**Selecting from crystals of space group C2/m by formation energy**

Using LDA in VASP, the formation energy is calculated for candidates from 14 crystals of space group C2/m in turn until one lies within 0.070 eV/atom of -1.633 eV/atom. For each candidate, the mean nearest-neighbour distance from earlier calculations is given below.

| candidate | mean nearest-neighbour distance (Å) |
|---|---|
| Co3Ni2Si10 | 2.277 |
| HfTi2 | 2.811 |
| Ta3WC4 | 2.173 |
| RbYAl8 | 2.716 |
| Ca2Mg4Te3S3 | 2.685 |
| Ir3RuO8 | 1.941 |
| CoNi3Si8 | 2.289 |
| Li3Cu2SbO6 | 1.987 |
| Be3Cu | 2.189 |
| Y6ScGaN8 | 2.320 |
| KYAl8 | 2.700 |
| Zr2Hf4C3N3 | 2.252 |
| La2LuAlO6 | 2.018 |
| Ge3Sn | 2.495 |

In earlier results for crystals of space group C2/m, the mean nearest-neighbour distance and the formation energy mostly rise together: a larger mean nearest-neighbour distance comes with a higher formation energy. This is used to select candidates.

The search starts with Co3Ni2Si10, which gives -0.591 eV/atom. The result is too high, so the next candidate has a smaller mean nearest-neighbour distance: Li3Cu2SbO6, at 1.987 Å. It gives -1.670 eV/atom. The result matches the target of -1.633 eV/atom within the tolerance, so this crystal is the one sought.